### Tuning the minimum direct gap of LaScSi2O7 (C2) through the biaxial strain in the (010) plane

This study searches for the biaxial strain in the (010) plane that brings the minimum direct gap of LaScSi2O7 (C2) to 4.749 eV, to within 0.002 eV, using PBE calculations in VASP 6.6.1. Only the settings 0, +0.8, +1.6 and +2.4 % were available for the runs.

Starting from 0 %, the first result is 4.753 eV. The opening run sat at one end of the available settings, and the value it produced was too high. The remaining candidates all lie on one side, so +0.8 % comes next. Its result is 4.749 eV. The result lies within the tolerance, and the search is complete after two runs.